It was to be determined which of 13 crystals of space group P3m1 has a minimum optical phonon frequency of 74 cm⁻¹ within 2 cm⁻¹. Candidates were calculated one after the other using the unnamed code at the PBEsol level. Values of mean nearest-neighbour distance from earlier calculations are collected below for all candidates.

```
candidate    mean nearest-neighbour distance (Å)
Al3NiCuRu                                   2.51
Cd2Hg2Te3Se                                 2.75
Cd3HgTe4                                    2.81
In2Cu3Ag                                    2.63
Ge9Sn4C3                                    2.24
Al3GaP2N2                                   2.03
GaIn5SbAs5                                  2.61
In6SbAs3P2                                  2.61
Ga6AsPN4                                    2.03
MgHg5Te3Se3                                 2.69
Al2Cu3Ag                                    2.58
Zn3HgSe2S2                                  2.38
Zn5HgTe5S                                   2.57
```

For crystals of space group P3m1, it was found earlier that the minimum optical phonon frequency is mostly lower where the mean nearest-neighbour distance is larger. This trend is used in selecting candidates. In6SbAs3P2 was calculated first, yielding a minimum optical phonon frequency of 25 cm⁻¹. A result below the target was obtained, so Ge9Sn4C3 was selected, having a smaller mean nearest-neighbour distance of 2.24 Å. The calculation gave 24 cm⁻¹. The result for Ge9Sn4C3 moved away from the target, contrary to the rule of thumb. The mean nearest-neighbour distance is therefore not the only factor, and the search was continued. Since the last result was too low, a candidate with a smaller mean nearest-neighbour distance was taken. For Al3GaP2N2 (2.03 Å), 73 cm⁻¹ was obtained. This crystal meets the tolerance and is recorded as the result of the search, which required three runs.